**Finding the biaxial strain in the (11-20) plane at which AlN (wurtzite) reaches a target minimum direct gap**

The goal is a minimum direct gap of 4.210 eV for AlN (wurtzite), within 0.006 eV, by adjusting the biaxial strain in the (11-20) plane. The runs below were done with PBEsol in VASP 6.6.1. Runs can be set up at -2.4, -1.6, -0.8 and 0 %, but not at any setting other than these.

At 0 % the result is 4.112 eV. The first run used a setting at one end of the range, and its value came out too low. That leaves only the settings on one side, so the next run uses -1.6 %. It gives 4.207 eV. That counts as a match for the target, and the search is finished after two runs.